**A search among crystals of two elements for a given isotopically pure lattice thermal conductivity at 300 K**

Among 9 crystals of two elements, a crystal is sought whose isotopically pure lattice thermal conductivity at 300 K is 12.63 W/(m K), to within 0.50 W/(m K). For this purpose the isotopically pure lattice thermal conductivity at 300 K is calculated candidate by candidate with PBEsol using Quantum ESPRESSO. For each candidate, the transverse speed of sound has already been calculated. The values are given below.

```
candidate     structure  transverse speed of sound (km/s)
MgSe           wurtzite                               2.1
CaTe          rock salt                               2.4
La2Se3            P-3m1                               1.7
SrTe          rock salt                               2.1
K2S        antifluorite                               2.3
K2Se       antifluorite                               1.9
SrS           rock salt                               3.0
CaSe          rock salt                               3.0
BaTe          rock salt                               1.8
```

For crystals of two elements, a higher transverse speed of sound has mostly been found to go with a higher isotopically pure lattice thermal conductivity at 300 K in earlier results, and the choice of the next candidate is guided accordingly.

The first candidate is SrTe, for which an isotopically pure lattice thermal conductivity at 300 K of 9.64 W/(m K) is obtained. A crystal with a higher transverse speed of sound is needed because the last value is too low. The choice falls on K2S (transverse speed of sound 2.3 km/s), which gives 3.96 W/(m K). The result obtained for K2S does not follow the expected trend and moves away from the target. Hence the transverse speed of sound is not all that counts, and additional candidates are calculated. To raise the result, a crystal with a higher transverse speed of sound is required, and SrS, with 3.0 km/s, is selected. It gives 12.86 W/(m K). This crystal meets the target of 12.63 W/(m K) within the tolerance and is thus the one that was sought. The search required three runs.